Here's the question: at which biaxial strain in the (001) plane does the mean nearest-neighbour distance of CaGa4O7 (C2/c) reach 1.8781 Å, to within 0.0010 Å? We answer it with PBE calculations in the unnamed code. The runs available to us cover -2, -1, 0, +1 and +2 %, and nothing in between.

Starting with 0 %, the result is 1.8899 Å. With the value too high, and given that stretching a crystal usually moves its atoms apart, the next setting to try is -1 %. It gives 1.8840 Å.

A straight line through the last two runs hits the target at about -2.0 %. The nearest available setting is -2 %, and there we get 1.8776 Å. Close enough to 1.8781 Å, and the search ends after three runs.